I looked for one of 11 crystals of space group R3m that contain tellurium with an effective hole mass of 0.35 mₑ within 0.01 mₑ, calculating the candidates one by one with PBE in VASP.

The table below gives the minimum direct gap for each candidate, taken from earlier calculations.

```
candidate	minimum direct gap (eV)
Mg2Zn2Te3Se	1.2
Be3Cd4Te6Se	0.8
ZnPbTe2	1.4
Zn3CdTe4	0.7
MgCdTeS	0.8
CdPb6Te5Se2	1.1
Mg2Zn3Cd2Te7	0.8
Mg2Zn5CdTe8	0.9
Zn5Te2Se2S	0.4
MgZn3HgTe5	0.4
Zn4Te2SeS	0.4
```

Within crystals of space group R3m that contain tellurium, earlier results point to a larger effective hole mass for those with a larger minimum direct gap in most cases, so I used that as a guide.

1. First up was Be3Cd4Te6Se, at 0.29 mₑ.
2. Since the result is below the target, I picked Mg2Zn5CdTe8, whose minimum direct gap is larger, at 0.9 eV. It came out at 0.34 mₑ.

So this is the crystal in question, and the search ended after two runs.